Here the candidates are 9 crystals of space group P3m1 that contain selenium, and the target is a band gap of 0.562 eV within 0.060 eV. We compute it with PBE in FLEUR for one crystal at a time. We did not relax the structures again, since they had already been relaxed with PBEsol. The mean atomic mass is already known for every candidate and is listed below.

```
candidate    mean atomic mass (u)
MgZn2SeS2                      50
NaAsTeSe                       76
NaSbTeSe                       88
NaBiTeSe                      110
ZnHgSe2                       106
Cd2TeSe                       108
MnHgSeS                        92
MgZn2Se3                       65
Zn6Cd2Se3S5                    63
```

For crystals of space group P3m1 that contain selenium, earlier results suggest a simple rule: a higher mean atomic mass usually means a smaller band gap. We let this rule steer the search.

For ZnHgSe2, the first crystal we calculate, the band gap is 0.000 eV. With the value too low, the next choice is NaSbTeSe, which has a lower mean atomic mass of 88 u and gives 0.371 eV. A linear estimate from the last two points suggests a mean atomic mass near 79 u. The closest remaining candidate is NaAsTeSe, at 76 u, which gives 0.604 eV. With 0.604 eV, NaAsTeSe is close enough to 0.562 eV. The search took three runs.